**Which of the crystals that contain antimony has the wanted electronic permittivity**

The target was an electronic permittivity of 8.21, within 0.60. The candidates were 13 crystals that contain antimony. I calculated one at a time, with PBE in VASP. The table lists the band gap of every candidate. These values come from earlier calculations.

| candidate | structure | band gap (eV) |
|---|---|---|
| Na3SbS4 | P-42_1c | 1.92 |
| BSbO4 | P3_121 | 2.25 |
| ZrCoSb | half-Heusler | 1.06 |
| K2BiSbO6 | R3 | 1.52 |
| Tl3SbO3 | R3m | 1.25 |
| GaSbO4 | P3_121 | 2.15 |
| Cs3Sb2I9 | P-3m1 | 1.55 |
| LiSbO3 | R-3 | 2.82 |
| B6Sb | R-3m | 1.97 |
| Li2TaSbO6 | P4/m | 1.64 |
| Na2NbSbO6 | Fm-3m | 2.49 |
| Ag3SbS3 | R3c | 0.94 |
| TaFeSb | half-Heusler | 0.86 |

Earlier results help here. For crystals that contain antimony, those with a larger band gap mostly show a lower electronic permittivity. So the band gap guides the search. TaFeSb came first, with a result of 21.43. Too high. Next was BSbO4, with a larger band gap of 2.25 eV. The result was 3.87. The last two results, on a straight line, call for a band gap near 1.91 eV. Among the remaining crystals, Na3SbS4 is closest with 1.92 eV. Its result was 4.63. That is too low, so I picked a crystal with a smaller band gap: Cs3Sb2I9, at 1.55 eV. It gave 5.14. The value was too low, so the next candidate needed a smaller band gap. Tl3SbO3 has 1.25 eV. Its result was 6.73. A straight line through the two latest results hits the target at a band gap of about 0.97 eV. The best match left is Ag3SbS3, at 0.94 eV, and it gave 8.60. That matches 8.21 within the tolerance. This is the one. It took six runs.